# Finding the biaxial strain in the (001) plane that gives HfSi2O6 (C2) the wanted density

This page tracks a search: what biaxial strain in the (001) plane brings the density of HfSi2O6 (C2) to 3.93 g/cm³, to within 0.01 g/cm³? The calculations use PET-OMAD-S in UPET. We can run the calculations only at -0.8, 0, +0.8 and +1.6 %.

At -0.8 %, the first calculation yields 3.99 g/cm³. With the value too high, we turn to +0.8 %, because stretching a crystal usually lowers its density. This run gives 3.88 g/cm³. A straight line through the last two points meets the target at roughly +0.07 %. At 0 %, the nearest setting, we get 3.93 g/cm³. This meets the target of 3.93 g/cm³ within the tolerance, which ends the search after three runs.